Objective: the pressure at which HgMo4Pb (C2/m) has a mean nearest-neighbour distance of 2.7149 Å, to within 0.0020 Å. Method: PBEsol as implemented in VASP. Calculations are available only at the following settings: 0, 3, 6 and 12 GPa.

The first run, at 0 GPa, gives 2.7335 Å. The result so far is too high. Given that pressure usually brings the atoms closer together, 6 GPa is chosen next and yields 2.7135 Å. As this is within tolerance of the target value, no further runs are needed.